### Searching crystals that contain gallium for a target minimum direct gap

Target: a minimum direct gap of 0.20 eV, within 0.05 eV, among 12 crystals that contain gallium. Candidates were calculated one by one with revPBE+D3(BJ) in GPAW. The volume per atom of each candidate is already known from earlier calculations:

| candidate | structure | volume per atom (Å³) |
|---|---|---|
| GaInSe2 | R3m | 26.0 |
| Ga2SeS | P-6m2 | 22.5 |
| Ga2TeSe | P-6m2 | 26.6 |
| Ga2TeSe | R3m | 26.4 |
| Al2GaP3 | P3m1 | 20.1 |
| Al2GaSb3 | P3m1 | 28.5 |
| Ga4SeS3 | P3m1 | 21.9 |
| Ga4P3N | P-4m2 | 18.0 |
| GaP | wurtzite | 20.4 |
| GaSb | zinc blende | 28.4 |
| Ga2AsP | Pmn2_1 | 21.6 |
| Al2GaAs3 | P3m1 | 22.6 |

Going by earlier results for crystals that contain gallium, candidates with a larger volume per atom should mostly have a smaller minimum direct gap, so the choice is made on that basis. For GaP, the first candidate, the minimum direct gap is 1.47 eV. Too high. A larger volume per atom should help, so Ga2TeSe (P-6m2) (26.6 Å³) comes next, giving 0.17 eV. So this is the one, and the search is complete after two runs.